Candidates from 10 crystals of space group P3m1 are calculated one by one with LDA in SIESTA until one has an effective electron mass of 0.324 mₑ within 0.020 mₑ.

Earlier calculations give the following values of band gap for the candidates.

| candidate | band gap (eV) |
|---|---|
| CuAgBr2 | 0.68 |
| CdPbSeS | 0.85 |
| Li2CuBr2Cl | 2.57 |
| CdPbTe2 | 0.61 |
| Zn5HgTe6 | 0.67 |
| Ca2SbI | 1.63 |
| Al3SbAsP | 0.47 |
| GaIn5P6 | 0.45 |
| Mg4Te2SeS | 1.68 |
| ScAlInN3 | 1.58 |

Earlier results for crystals of space group P3m1 show that those with a larger band gap mostly have a larger effective electron mass, which guides the choice. The first candidate, Mg4Te2SeS, gives 0.198 mₑ. Since the result is too low, we turn to a larger band gap and take Li2CuBr2Cl (2.57 eV). It gives 0.337 mₑ. This result is within tolerance of the target, so this is the crystal sought.